### Screening of crystals of space group P3m1 for a set effective electron mass

Here, 14 crystals of space group P3m1 are candidates, and the task is to find one whose effective electron mass is 0.101 mₑ, within 0.020 mₑ. Effective electron mass is calculated for each in turn with GLLB-SC in GPAW. The crystal structures had been relaxed with PBEsol before these calculations.

Earlier calculations give the band gap for each candidate, as listed below.

```
candidate     band gap (eV)
Be2HgS3                2.24
ZnCdHg2S4              1.18
MgBeSe2                4.60
MgHgS2                 1.87
TiSi3C4                2.00
Mg2Cd4Te3Se3           1.38
ZnHgSeS                1.02
Zn3Cd3SeS5             2.39
TiSi2C3                2.07
MgCd3Te2Se2            1.07
SrAlSiH                1.45
Cd4Pb2Te3Se3           1.23
Al2GaAsP2              2.42
AlGa5N6                3.57
```

Guiding the choice here is a trend from earlier results for crystals of space group P3m1, in which a larger band gap mostly comes with a larger effective electron mass.

TiSi2C3 is the first candidate. Its effective electron mass is 0.744 mₑ. Since the result is too high, ZnHgSeS is chosen for its smaller band gap (1.02 eV). It gives 0.082 mₑ. Here the result falls within the tolerance, identifying this crystal as the one looked for.